## Searching point defects in crystals that contain selenium for a specified change in volume per atom

This search looks for a crystal with a change in volume per atom of 1.63 %, within 0.10 %, among 14 point defects in crystals that contain selenium. Each candidate is calculated separately with PET-OMat-S+D3(BJ) as implemented in UPET. The distance to the site's neighbours of each candidate is known from earlier calculations and is listed below.

| candidate | crystal structure | defect | mean distance to neighbours (Å) |
|---|---|---|---|
| GaInSeS | R3m | Zn-doped, cell of 28 atoms | 2.4504 |
| W4Te2SeS5 | Cm | 12.5% Ta | 2.4742 |
| Ga2SeS | P3m1 | I-doped, cell of 32 atoms | 2.7448 |
| WSeS | P-6m2 | 25% Cl | 2.5849 |
| WMo2Se3S3 | Cm | 16.7% P | 2.4529 |
| Ga4Te2SeS | P3m1 | 4.17% Si | 2.5303 |
| Mo2SeS3 | C2/m | In-doped, cell of 24 atoms | 2.5973 |
| W2Mo2Se7S | Cm | I-doped, cell of 24 atoms | 2.7185 |
| GaTlTeSe | P-6m2 | Sb-doped, cell of 32 atoms | 2.6429 |
| Ga4TeSe3 | P3m1 | S-doped, cell of 48 atoms | 2.3946 |
| MgSe | rock salt | In-doped, cell of 54 atoms | 2.7917 |
| Cd3HgSeS3 | P3m1 | 16.7% In | 2.6565 |
| Cd2HgSeS2 | P3m1 | Bi-doped, cell of 24 atoms | 2.8252 |
| W3MoSe6S2 | Pm | Bi-doped, cell of 24 atoms | 2.8605 |

Within point defects in crystals that contain selenium, earlier results associate a larger distance to the site's neighbours mostly with a larger change in volume per atom, which guides the choice.

Starting with Bi-doped W3MoSe6S2, the calculated change in volume per atom is 1.75 %. This is above the target, so a crystal with a smaller distance to the site's neighbours is taken next: Bi-doped Cd2HgSeS2, with a distance to the site's neighbours of 2.8252 Å. It gives 2.18 %. Against the rule of thumb, Bi-doped Cd2HgSeS2 lies further from the target than the previous candidate. The distance to the site's neighbours is therefore not the only factor, and the search goes on. Since the value exceeds the target, the search moves to a smaller distance to the site's neighbours and takes I-doped Ga2SeS (2.7448 Å). Its result is 1.62 %. The result agrees with the target of 1.63 % within the tolerance, and this crystal is therefore the one that was sought.